**GaCuS2 (I-42d): search over strain along [110] under uniaxial stress for a target volume per atom**

The question was at which strain along [110] under uniaxial stress the volume per atom of GaCuS2 (I-42d) came to 18.698 Å³, within 0.010 Å³. This was answered by HSE06 calculations in VASP. We could run the calculations at -3, -2, -1 and 0 %, and at no other settings.

First run at 0 %: 18.909 Å³.

Result too high. Because stretching a crystal usually gives it more volume, the search moved to -2 %, which returned 18.703 Å³.

This result was close enough to the target of 18.698 Å³, within the tolerance, and the search was finished.